The question is at which pressure the lattice parameter b of Ti2TaAl6 (C222) reaches 8.22 Å, within 0.02 Å. Calculations with PET-MAD-S 1.6 in UPET 0.3.1 answer it. Runs are available only at 0, 5, 10 and 20 GPa.

The first run, at 0 GPa, gives 8.45 Å. So far the result is too high. Because pressure usually shortens the lattice parameters, the search moved to 10 GPa. That run gave 8.23 Å. This is within the tolerance of the target, so the search stops.